## Locating a specified minimum direct gap among crystals with the rock-salt structure

Target: a minimum direct gap of 2.12 eV, within 0.20 eV, among 10 crystals with the rock-salt structure. Each candidate is calculated with WC in FLEUR, one after the other. The crystal structures were relaxed beforehand with a different method, PBEsol.

The mean atomic mass of each candidate is already known and is listed below.

```
candidate,mean atomic mass (u)
CaO,28.04
SrTe,107.61
LiH,3.97
PbS,119.63
CaSe,59.52
NaCl,29.22
GaN,41.87
PbTe,167.40
RbCl,60.46
SrSe,83.30
```

Earlier results for crystals with the rock-salt structure show that those with a higher mean atomic mass mostly have a smaller minimum direct gap. The search uses this to choose the next candidate. Calculation of SrSe comes first and gives 2.63 eV. Too high. The next candidate, SrTe, has a higher mean atomic mass of 107.61 u and gives 2.34 eV. The last two results define a straight line that meets the target at a mean atomic mass of about 126.05 u. The nearest remaining candidate, PbS at 119.63 u, yields 0.19 eV. The search ends without a match. Based on the results so far and the rule that guided the search, the wanted crystal should have a mean atomic mass between 107.61 u and 119.63 u, but none of the untried candidates falls in this range. The closest result came from SrTe, with 2.34 eV.